At which biaxial strain in the (001) plane does the mean nearest-neighbour distance of ZnCdTe2 (Pmm2) reach 2.7512 Å, within 0.0006 Å? This question is answered by calculations with PBE in VASP. Calculations can be carried out only at the following settings: 0, +0.5, +1 and +1.5 %.

The first run, at 0 %, gives 2.7473 Å.

The value obtained so far is too low. Since stretching a crystal usually moves its atoms apart, the next run uses +1 %, which gives 2.7554 Å.

A straight line through the last two runs reaches the target at about +0.48 %. The nearest available setting is +0.5 %, which gives 2.7514 Å.

Since this is within the tolerance, the search is complete.